Finding the pressure that gives CdCu2SiSe2S2 (Fmm2) a target lattice parameter b

The aim is to find the pressure at which CdCu2SiSe2S2 (Fmm2) has a lattice parameter b of 7.823 Å to within 0.005 Å, using PBEsol in GPAW 26.7.0. Only 0, 0.5, 1 and 2 GPa can be used as settings for the runs.

At 0 GPa the result is 7.867 Å. The current value is too high. As pressure usually shortens the lattice parameters, 0.5 GPa is the sensible next step, and it gives 7.853 Å. The last two points, joined by a straight line, meet the target at about 1.57 GPa. We used 2 GPa, the nearest setting, which gives 7.814 Å. Between 0.5 GPa and 2 GPa the target must be crossed, so 1 GPa comes next. It gives 7.840 Å. No setting meets the tolerance. The target of 7.823 Å lies between the results for the neighbouring settings 1 GPa and 2 GPa, but neither is close enough. The closer is 2 GPa, at 7.814 Å. A straight line between the two results reaches the target at about 1.65 GPa.